The band gap of YN (rock salt) as a function of thickness of a film with (001) faces, with a search for a target value

The question is which thickness of a film with (001) faces brings the band gap of YN (rock salt) to 0.65 eV within 0.02 eV. I calculate this with PBE in VASP 6.6.1. Only the settings 4.9, 7.4, 9.8 and 12.3 Å can be calculated here.

At 7.4 Å, the first result is 0.35 eV. The value is too low. With only one run the direction is unknown, so I try 12.3 Å next, which gives 0.23 eV. The direction was wrong. At 4.9 Å, on the other side, I get 0.65 eV. This falls within the tolerance, so I ended the search.